## Shear strain between [110] and [001] at which Sn (I4_1/amd) attains the wanted mean nearest-neighbour distance

Sought is the shear strain between [110] and [001] at which Sn (I4_1/amd) has a mean nearest-neighbour distance of 3.0021 Å, within 0.0004 Å. Calculations with PBEsol in GPAW 26.7.0 are used. Calculations can be carried out only at 0, +2.25, +4.5 and +6.75 %.

At 0 %, a value of 3.0081 Å is obtained. A result above the target was obtained at the very first setting, which lay at one end of the range. Only one direction was therefore left open, and +2.25 % was run next, giving 3.0050 Å. A straight line through the last two runs reaches the target at about +4.4 %. The nearest available setting is +4.5 %, which gives 3.0022 Å. This is within the tolerance, and the search ends.

The table below gives every run described above, in the sequence in which the runs were carried out.

| strain (%) | mean nearest-neighbour distance (Å) |
|---|---|
| 0 | 3.0081 |
| 2.25 | 3.0050 |
| 4.5 | 3.0022 |